### Phonon-limited hole mobility at 300 K normal to the strained plane of BeSe (zinc blende) as a function of biaxial strain in the (001) plane

The question addressed here is at which biaxial strain in the (001) plane the phonon-limited hole mobility at 300 K normal to the strained plane of BeSe (zinc blende) comes to 387 cm²/(V s) within 9 cm²/(V s). Calculations with PBEsol in Quantum ESPRESSO 7.5 provide the answer. The mobility also draws on other calculations: HSE06 bands from VASP, and GGA electron–phonon couplings from Quantum ESPRESSO. Runs can be carried out at -2.25, -1.5, -0.75 and 0 %, and at no other setting.

A first calculation at 0 % yields 280 cm²/(V s).

The value from the first run, made at the end of the available range, is too low. The search accordingly moves to the settings that remain on one side, beginning with -1.5 %, which gives 385 cm²/(V s).

The target of 387 cm²/(V s) is thereby met within the tolerance, and the search ends after two runs.